The task is to find, among 13 crystals of space group Imm2, one with a shear modulus of 105 GPa ± 4 GPa. The candidates are calculated one after another with MACE-MPA-0 in MACE 0.3.16. Values of mean nearest-neighbour distance, known from earlier calculations, are as follows for each candidate.

```
candidate	mean nearest-neighbour distance (Å)
GaIn2Sb3	2.75
HfSiGeSnO8	1.88
La3Lu	3.65
VCrP2	2.34
BeCo2O3	1.78
In2WB2	2.06
Ta2AlRhO8	1.95
Ca3MgSe4	2.80
Al2Ga2InSb5	2.70
Zr2VCN2	2.20
GeSn2Pb3	2.81
Mg3TeSeS	2.59
AlGa4As4P	2.44
```

For crystals of space group Imm2, earlier results suggest that a larger mean nearest-neighbour distance usually comes with a lower shear modulus, so the choice follows that trend.

The first candidate is Zr2VCN2. Its shear modulus comes out as 125 GPa.

The result is above the target. The next candidate should have a larger mean nearest-neighbour distance, and AlGa4As4P (mean nearest-neighbour distance 2.44 Å) gives 37 GPa.

The last two points, taken on a straight line, give about 2.25 Å as the mean nearest-neighbour distance for the target. The nearest remaining crystal is VCrP2, at 2.34 Å, and it yields 103 GPa.

Its result lies within the tolerance, so this is the crystal that was looked for.